Let us ask at what biaxial strain in the (001) plane the volume per atom of AlGaAsP (Pmm2) equals 22.46 Å³, allowing a tolerance of 0.02 Å³. The answer comes from calculations with GFN1-xTB, made in tblite 0.8.0. Calculations are available only at the following settings: -0.5, 0, +0.5 and +1 %.

We begin at −0.5 % and obtain 22.13 Å³.

The value so far is too low. Since stretching a crystal usually gives it more volume, the next setting lies on the side that corrects this, and it is 0 %. It gives 22.23 Å³.

A straight line through the last two points meets the target at about +1.15 %. The nearest available setting, +1 %, yields 22.45 Å³.

With this result inside the tolerance, the search is complete. It took three runs.